What biaxial strain in the (001) plane gives ScAlN2 (P4/mmm) a density of 4.194 g/cm³, within 0.010 g/cm³? r2SCAN calculations in VASP provide the answer. Calculations are available only at -2.4, -1.2, 0, +1.2 and +2.4 %.

The search starts at +1.2 %, which gives 4.062 g/cm³. 0 % comes next and gives 4.128 g/cm³. It was chosen because the value so far is too low and stretching a crystal usually lowers its density. By a straight line through the last two points the target lies at about -1.2 %. The run at -1.2 %, nearest to it, gives 4.193 g/cm³. This meets the target of 4.194 g/cm³ within the tolerance after three runs.